The volume per atom that gives SnTe (rock salt) a chosen pressure

The aim is to find the volume per atom at which the pressure of SnTe (rock salt) reaches -0.6 GPa, within 0.2 GPa. Calculations with PBEsol+D3(BJ) in VASP 6.6.1 answer this. Runs were possible only at the settings 29.403, 30.03, 30.656, 31.281, 31.907, 32.532 and 33.157 Å³.

The starting point is 31.281 Å³. It gives -2.4 GPa. The result so far is too low. It is known that a smaller volume means a higher pressure. The next run therefore uses 30.03 Å³. It gives -0.5 GPa. This is close enough to the target value of -0.6 GPa. The search therefore ends. The exact target of -0.6 GPa would lie at roughly 30.096 Å³, by interpolation between the runs.